## AlIn5P6 (Pm) and the biaxial strain in the (001) plane needed for a target strain normal to the plane

We look for the biaxial strain in the (001) plane that brings the strain normal to the plane of AlIn5P6 (Pm) to -0.745 %, within 0.100 %, using PBE calculations in VASP 6.6.1. Each candidate setting must come from this list: -2, -1, +1 and +2 %.

The first run, at -2 %, gives 1.127 %.

So far the result is too high, and physics points the way: a crystal that is stretched in a plane usually gets thinner across it. The search therefore tries -1 % and obtains 0.554 %.

Fitting a straight line to the last two runs, we expect the target at about +1.3 %. The run at +1 %, the nearest setting, returns -0.535 %.

We continue in the same direction to +2 % and obtain -1.050 %.

No setting meets the target. The neighbours +1 % and +2 % bracket -0.745 %, but both miss it by more than the tolerance allows. Of the two, +1 % comes closest with -0.535 %, and a straight line between them crosses the target near +1.4 %.